## Progress on finding the share of Hf replaced by Sc that gives HfN (rock salt) the wanted lattice parameter a

The question for this part of the work was at what share of Hf replaced by Sc the lattice parameter a of HfN (rock salt) comes to 4.4784 Å, within 0.0030 Å. We answered it with PET-MAD-S 1.6 calculations in UPET 0.3.1. Only the settings 0, 25, 50, 75 and 100 % were available for runs, and no values between them have been computed.

At 25 %, the first calculation returned 4.5202 Å. That was higher than wanted, but one run could not show which way to go, so we probed at 50 % as well and found 4.5064 Å. The direction was right but the step was too small, so the following run went further, to 75 %, where we found 4.4911 Å. A straight line through the last two runs reaches the target at about 96 %. The nearest available setting is 100 %, and the run there gave 4.4783 Å. Since this is within the tolerance, the search was complete.

The table below lists all runs described so far, in the order in which they were made.

```
share replaced (%)	a (Å)
25	4.5202
50	4.5064
75	4.4911
100	4.4783
```